Our aim was to tune the biaxial strain in the (100) plane until the static permittivity of ScTaO4 (Cmmm) came within 1.0 of 39.8. All runs were done in VASP with PBEsol. Only the settings -3, -2, -1 and 0 % were possible for the runs.

The run at 0 % comes out at 120.3. The value from the first run, at the extreme setting, was too high. With only one direction left to go, we moved on to -2 %. This run gave 39.2.

This is close enough to 39.8, and we are done after two runs. To hit 39.8 exactly, interpolation between the runs suggests a setting of about -1.99 %.